The task is to find the biaxial strain in the (0001) plane that brings the mean nearest-neighbour distance of Te (P3_221) to 2.9489 Å, within 0.0010 Å, using rev-vdW-DF2 in CP2K. Here the choice is fixed in advance: a run is possible at -1.6, -0.8, 0, +0.8 and +1.6 % and at no other setting.

First we try 0 %, which gives 2.9378 Å.
This falls short of the target. One result alone doesn't tell us which way to go, so a second run at -0.8 % follows and gives 2.9438 Å.
A straight line through the last two runs hits the target at about -1.48 %. The nearest available setting is -1.6 %, and there we get 2.9483 Å.
That is within the tolerance, so we stop.